Finding the biaxial strain in the (001) plane that gives Ta2Co (I4/mcm) a chosen in-plane stress

In this example we search for a value of the biaxial strain in the (001) plane. At that value, the in-plane stress of Ta2Co (I4/mcm) should be -2.732 GPa, give or take 0.500 GPa. We use SevenNet-l3i5 in SevenNet for every run. Only the following settings can be chosen for a run: -2, -1, +1 and +2 %.

Let us start with +1 %. The result is 2.713 GPa. The current value is too high. Here the physics helps, since more stretching needs more tensile stress. The next setting is therefore -2 %. It gives -5.626 GPa. Draw a straight line through the last two runs. It reaches the target at about -1.0 %. The nearest available setting is -1 %, which gives -2.780 GPa. The result at -1 % is -2.780 GPa. That lies within the tolerance. The search ends here.